Question: which strain along [1-100] under uniaxial stress gives WN2 (P-6m2) a density of 12.245 g/cm³, within 0.010 g/cm³? It is answered by runs with r2SCAN in the unnamed plane-wave code. Only the following settings are available: -1, 0, +1 and +2 %.

A first calculation at 0 % yields 12.323 g/cm³. The value so far is too high. Since stretching a crystal usually lowers its density, the next setting is +2 %, which gives 12.178 g/cm³. Next comes +1 %, the available setting nearest to +1.1 %, where a straight line through the last two runs reaches the target. It gives 12.250 g/cm³. The search therefore ends here, after three runs, with a result close enough to 12.245 g/cm³.